We search for the strain along [010] under uniaxial stress that sets the uniaxial stress of Ru2SiGe (P2_1) to 2.22 GPa within 0.30 GPa. Each run uses PBE in VASP. Calculations are available only at -1.6, -0.8, +0.8 and +1.6 %.

We begin with +0.8 %, which gives 1.23 GPa. The result to date is too low. The next step follows from the fact that more stretching needs more tensile stress. Setting +1.6 % gives 2.36 GPa.

This is within the tolerance, so no further run is needed. Between the runs, interpolation gives about +1.501 % for exactly 2.22 GPa.